Search over strain along [001] under uniaxial stress for a target volume per atom of AlNiCuRu (P4mm)

Target: a volume per atom of 12.085 Å³ (within 0.005 Å³) for AlNiCuRu (P4mm). The strain along [001] under uniaxial stress is varied and each setting is calculated with PBEsol in Quantum ESPRESSO 7.5. The entries for this crystal cover -2, -1, 0, +1 and +2 % and no other settings.

First run: 0 %, giving 12.037 Å³.

The last result is too low. As stretching a crystal usually gives it more volume, the next candidate is +2 %, whose run gives 12.087 Å³.

This is within the tolerance of the target, and the search ends after two runs.

Exactly 12.085 Å³ would lie at about +1.92 %, interpolated between the runs.